Searching crystals that contain titanium for a target maximum zone-centre phonon frequency without LO shift

Among 11 crystals that contain titanium, we searched for one with a maximum zone-centre phonon frequency without LO shift of 583.7 cm⁻¹, within 20.0 cm⁻¹, calculating the maximum zone-centre phonon frequency without LO shift with PBEsol in VASP for one candidate at a time.

The bulk modulus of each candidate, known from earlier calculations, is listed below.

<table>
<tr><th>candidate</th><th>structure</th><th>bulk modulus (GPa)</th></tr>
<tr><td>TiZnN2</td><td>I-42d</td><td>171.01</td></tr>
<tr><td>TiSi5N8</td><td>F-43m</td><td>286.14</td></tr>
<tr><td>Ti2VC3</td><td>Immm</td><td>286.36</td></tr>
<tr><td>TiNbC2</td><td>P4/mmm</td><td>295.52</td></tr>
<tr><td>ZrTiCo2P2</td><td>P-4m2</td><td>190.49</td></tr>
<tr><td>TiTaSi2</td><td>P4/mmm</td><td>147.46</td></tr>
<tr><td>TiGeO4</td><td>Cmmm</td><td>226.81</td></tr>
<tr><td>Ce2TiO6</td><td>P-3m1</td><td>201.59</td></tr>
<tr><td>Cs4TiSe4</td><td>P-43m</td><td>13.43</td></tr>
<tr><td>TiPbBi2O6</td><td>R3</td><td>85.85</td></tr>
<tr><td>TiNbCN</td><td>P4/mmm</td><td>307.37</td></tr>
</table>

Candidates were chosen according to earlier findings for crystals that contain titanium, in which a higher bulk modulus mostly accompanied a higher maximum zone-centre phonon frequency without LO shift.

We began with ZrTiCo2P2, which gave 391.2 cm⁻¹.

This result was too low, so a crystal with a higher bulk modulus was taken next: TiSi5N8, with 286.14 GPa, gave 983.0 cm⁻¹.

The last two results, joined by a straight line, pointed to a bulk modulus of about 221.60 GPa. Among those left, TiGeO4 was closest at 226.81 GPa, and it gave 799.0 cm⁻¹.

As the result was too high, Ce2TiO6 followed, with a lower bulk modulus of 201.59 GPa. It gave 589.6 cm⁻¹.

This crystal was accordingly the one sought, and no further candidates were examined after four runs.